Calculations with G0W0@PBE in VASP are used to find out at which pressure the band gap of CdSe (zinc blende) equals 1.356 eV, within 0.009 eV. A relaxation with PBEsol preceded these calculations and provided the crystal structures. Only the following settings are available for runs: 0, 1, 2, 3 and 4 GPa.

The run at 4 GPa comes first and gives 1.453 eV. The result at the extreme setting exceeds the target, which leaves settings on a single side. Of these, 3 GPa is the next to run, and it returns 1.414 eV. Not far enough yet. The next setting along the same direction is 2 GPa, and it gives 1.375 eV. Still short of the target, we go on in the same direction to 0 GPa, which yields 1.278 eV. The results at 0 GPa and 2 GPa bracket the target. A run at 1 GPa, between the two, yields 1.328 eV. Between 1 GPa and 2 GPa, which are adjacent settings, the result crosses the target of 1.356 eV. Neither of them is within the tolerance, however. Of the two, 2 GPa comes closest with 1.375 eV. Drawing a straight line between the two results, we would expect the target at about 1.6 GPa.